Calculations with PBE in Quantum ESPRESSO 7.5 determine the biaxial strain in the (10-10) plane at which the in-plane stress of ScAlO3 (R32) comes to 2.420 GPa, within 0.500 GPa. Runs are available only at -1.5, -0.75, +0.75 and +1.5 %.

A first calculation at +1.5 % yields 5.096 GPa.

So far the value was too high. The next setting, −0.75 %, lies on the side indicated by the fact that more stretching needs more tensile stress. Its result was −2.681 GPa.

A linear estimate points to roughly +0.73 %, so the next run is at the nearest setting, +0.75 %. It gives 2.595 GPa.

This lies within the tolerance of the target, so the search ends.

Below, each run appears in the order in which it was made.

```
strain (%)  in-plane stress (GPa)
1.5                         5.096
−0.75                      −2.681
0.75                        2.595
```